Finding the pressure that gives AgBr (rock salt) a set bulk modulus

We look for the pressure that brings the bulk modulus of AgBr (rock salt) to 88.2 GPa, to within 1.0 GPa, with PET-OMAD-S calculations run in UPET. Only 2, 4, 6 and 8 GPa are available as settings for the runs.

At 2 GPa, the first result is 60.3 GPa.

Since the first run, at an extreme setting, came out too low, the search can only move in one direction. 4 GPa is next and yields 74.1 GPa.

A straight line through the last two runs reaches the target near 6.0 GPa. The nearest available setting is 6 GPa, which gives 78.9 GPa.

The value moved toward the target without reaching it. Going further, to 8 GPa, gives 87.5 GPa.

The result is close enough to 88.2 GPa, and the search ends here.